The strain normal to the plane of GaAs (zinc blende) depends on the biaxial strain in the (110) plane. We look for the biaxial strain in the (110) plane at which it equals -0.411 %, within 0.080 %. All runs use PBE in VASP 6.6.1. Runs are possible only at the settings -1.5, -0.75, +0.75 and +1.5 %.

We begin at +1.5 %. The result is -0.685 %.
Physics helps here: a crystal that is stretched in a plane usually gets thinner across it. The current value is too low. So we move to -0.75 %. Its result is 0.394 %.
From the last two points, a straight line predicts the target at roughly +0.93 %. We choose +0.75 %, which is closest. The result is -0.360 %.
This is within the tolerance. The search ends here.